# Finding the biaxial strain in the (0001) plane that sets the Fermi velocity of NbSi2B (R3m)

Here the biaxial strain in the (0001) plane is varied until the Fermi velocity of NbSi2B (R3m) lies within 0.03 ×10⁵ m/s of 5.49 ×10⁵ m/s. Every run uses WC and the program SIESTA 5.4.2. Before these calculations were made, each structure was relaxed using PBEsol. The calculations can be carried out only at the following settings: -1.5, 0, +1.5 and +3 %.

The opening run is made at 0 %, and it returns 5.39 ×10⁵ m/s.

The result falls short of the target, and one run gives no sense of direction, so the next trial is at +3 %. It returns 4.58 ×10⁵ m/s.

The last step went the wrong way, so the next run is on the other side, at -1.5 %. It gives 5.55 ×10⁵ m/s.

The search therefore ends without a setting that satisfies the tolerance. Settings -1.5 % and 0 % are neighbours and their results bracket 5.49 ×10⁵ m/s, yet both miss it by too much. The best we can offer is -1.5 %, with 5.55 ×10⁵ m/s, and a linear estimate puts the target at about -0.9 %.